We look for the pressure that brings the density of Cu6PtIr3 (P-6m2) to 15.06 g/cm³, allowing a deviation of 0.02 g/cm³. Each run uses PBEsol in GPAW. The available settings are 0, 2, 4, 6 and 8 GPa, and no other values can be run.

The search begins with a run at 0 GPa, which gives 14.82 g/cm³. It is known that pressure raises the density. Since the value so far is too low, this points the search toward 2 GPa, and that setting gives 14.95 g/cm³. The linear estimate from the last two runs is about 3.7 GPa. The closest setting we can use is 4 GPa, and there the result is 15.07 g/cm³. No more runs are needed, since this result is within the tolerance of the target.